**Screening crystals of four elements for a chosen mean nearest-neighbour distance**

Let us find, among 11 crystals of four elements, one whose mean nearest-neighbour distance is 2.00 Å within 0.03 Å. We calculate the candidates one by one with PBE in VASP 6.6.1.

Each candidate's mean atomic mass is known in advance and listed here.

\begin{tabular}{lrr}
\hline
candidate & structure & mean atomic mass (u) \\
\hline
YScAl2O6 & R32 & 28.38 \\
TiRu3CN3 & P3m1 & 50.64 \\
Ti3Co3Si2Ge & P-6 & 49.91 \\
Ta4W2CN5 & Pm & 97.79 \\
ScInGeTe4 & Cmme & 106.12 \\
TiTaPb2O6 & P4/mmm & 73.92 \\
KAuSeO6 & P312 & 45.67 \\
Ca2VAsO6 & I4/m & 30.20 \\
RbYHf2O6 & P4/mmm & 62.73 \\
Mg2CuAgAs2 & P-4m2 & 61.65 \\
Cd4TeSeS2 & P3m1 & 90.04 \\
\hline
\end{tabular}

This trend holds for crystals of four elements in earlier results: a higher mean atomic mass mostly comes with a larger mean nearest-neighbour distance. It helps us decide which candidate to try.

Our first calculation is for Ti3Co3Si2Ge, and it gives a mean nearest-neighbour distance of 2.42 Å.

Since the result exceeds the target, the next candidate has a lower mean atomic mass. This is YScAl2O6 (28.38 u), which gives 1.95 Å.

The last two results define a straight line that meets the target at a mean atomic mass of around 30.67 u. The nearest remaining crystal is Ca2VAsO6 (30.20 u), which gives 1.99 Å.

This crystal fits the target, and the search is done.